This search asks which strain along [100] under uniaxial stress gives GeSnSb2Te5 (Cm) a density of 6.03 g/cm³, to within 0.01 g/cm³. Each step is an r2SCAN calculation in GPAW. Only the settings 0, +0.75, +1.5 and +2.25 % are available for calculation.

The search opens at 0 % with a result of 6.06 g/cm³.

So far the result is too high, and physics points the way: stretching a crystal usually lowers its density. The search therefore tries +0.75 % and obtains 6.03 g/cm³. This one is within the tolerance, and the search finishes.